For V2RuMo (Heusler), the pressure is sought that yields a change in volume per atom of -1.541 %, with a tolerance of 0.080 %. Answers are obtained from MACE-MPA-0 calculations carried out with MACE. The set of settings at which runs were possible comprises 1.5, 3, 4.5 and 6 GPa and no others.

An initial calculation at 6 GPa yields -2.070 %. A result that is too low at the outermost setting leaves only one direction open. The subsequent run therefore used 3 GPa, for which the value was -1.064 %. A linear estimate based on the last two runs places the target near 4.4 GPa. The closest available setting is 4.5 GPa, which yields -1.574 %. The result agrees with the target of -1.541 % within the tolerance, which concludes the search.

The table below lists each of the runs discussed, in the order of execution.

```
pressure (GPa),change in volume (%)
6,-2.070
3,-1.064
4.5,-1.574
```